Among 15 crystals that contain gallium, I searched for one with a minimum direct gap within 0.100 eV of 1.458 eV, calculating the candidates one at a time with LDA (VWN) in FLEUR MaX-R8.1. The structures used here were relaxed beforehand with PBEsol. I already had the mean atomic mass for each candidate, as given below.

```
candidate	mean atomic mass (u)
AlGaIn2S6 (P-6m2)	51.9
ScGaO3 (P6_3/mmc)	32.5
GaAlSb2 (P-4m2)	85.1
Ga2TeS2 (I4_1md)	66.2
GaBP2 (P3m1)	35.6
YScGaN3 (Imm2)	40.9
LiGaO2 (R-3m)	27.2
YZnGaO4 (R3m)	41.1
GaN (zinc blende)	41.9
AlGaO3 (R3c)	28.9
Al3GaAs2P2 (Pm)	45.3
GaInAsP (R3m)	72.6
InGaZnO4 (R3m)	44.8
Cs2GaTlCl6 (Fm-3m)	75.3
GaInCu2O4 (P-3m1)	47.0
```

I relied on a trend seen in earlier results for crystals that contain gallium: where the mean atomic mass is higher, the minimum direct gap mostly falls.

For the first candidate, GaInCu2O4, the minimum direct gap is 0.983 eV.

Too low, so I looked for a lower mean atomic mass and took YScGaN3 (40.9 u). The result is 1.525 eV.

So this is the crystal that the search was meant to find, reached after two runs.